The task is to find, among 14 crystals that contain magnesium, one whose minimum direct gap is 3.44 eV to within 0.20 eV. Each candidate is calculated in turn with GLLB-SC in GPAW 26.7.0. The structures used here had already been relaxed with another method, PBE. The mean atomic mass of all candidates is known beforehand and is given in the table.

| candidate | structure | mean atomic mass (u) |
|---|---|---|
| Mg2PCl | P3m1 | 28.8 |
| MgGeO3 | R-3 | 29.0 |
| MgAlGaO4 | Imma | 26.4 |
| MgGeSe2 | P3m1 | 63.7 |
| BaSrMg4Bi4 | P-3m1 | 115.8 |
| BaMg2Sb2 | P-3m1 | 85.9 |
| MgV2O6 | C2/m | 24.7 |
| Mg3Al2N4 | C2/c | 20.3 |
| MgZn3SeS3 | Pm | 49.4 |
| MgSnO3 | R-3 | 38.2 |
| Mg3ZnO4 | P3m1 | 25.3 |
| MgO | rock salt | 20.2 |
| MgSn4Se2S3 | Cm | 75.3 |
| MgGeO3 | C2/m | 29.0 |

We can use what is known about crystals that contain magnesium. In earlier results, those with a higher mean atomic mass mostly had a smaller minimum direct gap, and we choose the next candidate accordingly.

The search starts at Mg2PCl, and the minimum direct gap we obtain is 3.80 eV.

The result is above the target, so the next candidate should have a higher mean atomic mass. We take MgSnO3, whose mean atomic mass is 38.2 u, and get 5.18 eV.

With MgSnO3, the result moved away from the target although the mean atomic mass pointed the other way. We take this into account and go on. To bring the result down, we pick a crystal with a higher mean atomic mass, namely MgGeSe2 at 63.7 u. The calculation gives 0.93 eV.

Fitting a straight line through the last two points, we aim for a mean atomic mass of about 48.6 u. That leads us to MgZn3SeS3 (49.4 u), which gives 3.35 eV.

This result agrees with 3.44 eV within the tolerance, and the search ends with this crystal after four runs.